## Thickness of a film with (001) faces as a control on the minimum direct gap of BeO (P4_2/mnm)

The study seeks the thickness of a film with (001) faces at which BeO (P4_2/mnm) has a minimum direct gap of 6.17 eV, within 0.01 eV. We run r2SCAN in VASP to find it. Runs are available at 5.4, 8.1, 10.8 and 13.4 Å and at no other setting.

The search begins at 13.4 Å, which gives 6.24 eV. The opening run at the edge of the range returns a value above the target. That leaves settings on one side only, and 8.1 Å comes next, with a result of 6.17 eV. With this the search reaches 6.17 eV within the tolerance and stops.